Setting the strain normal to the plane of ZrMoCN (P-3m1) by adjusting the biaxial strain in the (0001) plane

This page records a search for the biaxial strain in the (0001) plane at which the strain normal to the plane of ZrMoCN (P-3m1) comes to -1.8 %, with a tolerance of 0.3 %. All runs use PBEsol in VASP. The set of possible runs is fixed: -3, -1.5, +1.5 and +3 %.

Starting at -1.5 %, the result is 1.2 %. As a crystal that is stretched in a plane usually gets thinner across it, and the result so far is too high, +1.5 % is tried next. It yields -1.2 %.

The direction was right but the step too short. A run further on, at +3 %, gives -2.7 %. The search ends without a match. +1.5 % and +3 % are adjacent settings whose results bracket -1.8 %, yet both fall outside the tolerance. +1.5 % comes closest, giving -1.2 %. Interpolating linearly between them puts the target at roughly +2.1 %.